We sought, among 11 crystals that contain silicon, a crystal with a maximum zone-centre phonon frequency without LO shift of 439.95 cm⁻¹ to within 20.00 cm⁻¹. Candidates were calculated one after another with PET-OMat-S using UPET. The mean nearest-neighbour distance of each candidate, known from earlier calculations, is listed in the following table.

<table>
<tr><th>candidate</th><th>structure</th><th>mean nearest-neighbour distance (Å)</th></tr>
<tr><td>V2CoIrSi8</td><td>R3m</td><td>2.39</td></tr>
<tr><td>TaSi2Ge2C</td><td>Imm2</td><td>2.18</td></tr>
<tr><td>ZnSiAsP</td><td>Cc</td><td>2.33</td></tr>
<tr><td>Nb2SiC</td><td>R-3m</td><td>2.34</td></tr>
<tr><td>WMoSi4</td><td>Cmme</td><td>2.61</td></tr>
<tr><td>Ni4Pt3RuSi8</td><td>Pm</td><td>2.34</td></tr>
<tr><td>Si4Ge5Sn</td><td>I-4</td><td>2.45</td></tr>
<tr><td>Co2RuSi6</td><td>P-3m1</td><td>2.32</td></tr>
<tr><td>Ti2NiPtSi2</td><td>Pmn2_1</td><td>2.45</td></tr>
<tr><td>Si3GeSn2C4</td><td>P3m1</td><td>2.03</td></tr>
<tr><td>Ag2HgSiTeSe3</td><td>Cm</td><td>2.49</td></tr>
</table>

Earlier results for crystals that contain silicon show that those with a larger mean nearest-neighbour distance mostly have a lower maximum zone-centre phonon frequency without LO shift. This trend was used to guide the choice among the candidates.

For Nb2SiC, the first candidate, the calculation yields 620.85 cm⁻¹. With the value above the target, the search moved to Ag2HgSiTeSe3, a crystal with a larger mean nearest-neighbour distance (2.49 Å), which gives 372.55 cm⁻¹. To raise the result, we selected a crystal with a smaller mean nearest-neighbour distance: Ti2NiPtSi2, at 2.45 Å. Its calculation yields 423.01 cm⁻¹. The result lies within the tolerance, and this crystal is therefore the one sought.